The density of Ge2PbSe3 (P-3m1) is to reach 6.46 g/cm³ within 0.01 g/cm³. The biaxial strain in the (0001) plane needed is found by calculations with PBE in VASP 6.6.1. Runs are possible only at -0.8, 0, +0.8 and +1.6 %.

At -0.8 % the value is 6.58 g/cm³. The result is too high, and stretching a crystal usually lowers its density. The search therefore continues with 0 %, giving 6.52 g/cm³. A straight line through the last two runs reaches the target at about +0.80 %. The nearest available setting, +0.8 %, gives 6.46 g/cm³. That matches 6.46 g/cm³ within tolerance, and the search stops here, after three runs.